Search among crystals of space group Pnma for a crystal with a set band gap

Among 10 crystals of space group Pnma, a crystal with a band gap of 0.97 eV, within 0.20 eV, is sought. Candidates are calculated one after the other with r2SCAN+rVV10 in the unnamed code.

Earlier calculations provide the mean nearest-neighbour distance of every candidate, as shown below.

```
candidate  mean nearest-neighbour distance (Å)
Sr3SiO                                   2.671
CO2                                      1.161
MoAs                                     2.534
HfPdSi                                   2.556
GeTe                                     2.835
MoO3                                     1.755
CuSbS2                                   2.322
SnSO4                                    1.605
SnS                                      2.635
ZrRuP                                    2.511
```

In choosing candidates, use is made of earlier results for crystals of space group Pnma, in which a smaller band gap was mostly found where the mean nearest-neighbour distance was larger. A first calculation was made for ZrRuP, giving 0.00 eV. The value is too low. The search moves to a smaller mean nearest-neighbour distance. For CuSbS2, with 2.322 Å, the result is 0.98 eV. With this result, the crystal sought is identified, and the search is stopped.